Using PySCF 2.15.1 with PBE, we look for the pressure at which the minimum direct gap of HfSnSO2 (P4/mmm) comes to 0.632 eV, to within 0.006 eV. Before the calculations, each structure was relaxed with r2SCAN. Sampling is restricted to 0, 2, 4 and 6 GPa, with nothing in between.

The search begins at 2 GPa, with a result of 0.710 eV. With the value above target and no direction yet known, a run at 0 GPa follows and yields 0.750 eV.

A straight line through the last two runs reaches the target at about 5.9 GPa. The nearest available setting, 6 GPa, gives 0.630 eV. The target of 0.632 eV is met within the tolerance, and the search is complete after three runs.

All runs described above are listed below in the order in which they were made.

\begin{tabular}{lr}
\hline
pressure (GPa) & minimum direct gap (eV) \\
\hline
2 & 0.710 \\
0 & 0.750 \\
6 & 0.630 \\
\hline
\end{tabular}